### Finding the biaxial strain in the (001) plane that gives SiGe4Sn3 (Cm) the wanted density

At which biaxial strain in the (001) plane does the density of SiGe4Sn3 (Cm) come to 5.150 g/cm³, within 0.007 g/cm³? Calculations with r2SCAN in the unnamed plane-wave code answer this. Runs can only be set up at the following settings: -1, -0.5, 0, +0.5 and +1 %.

The search begins at 0 %, which gives 5.219 g/cm³. So far the result is too high, and it is known that stretching a crystal usually lowers its density. The search therefore continues with +0.5 % and obtains 5.186 g/cm³.

The last two runs, joined by a straight line, point to about +1.05 %. At +1 %, the nearest setting available, the result is 5.151 g/cm³. With this, the result is within the tolerance and we stop after three runs.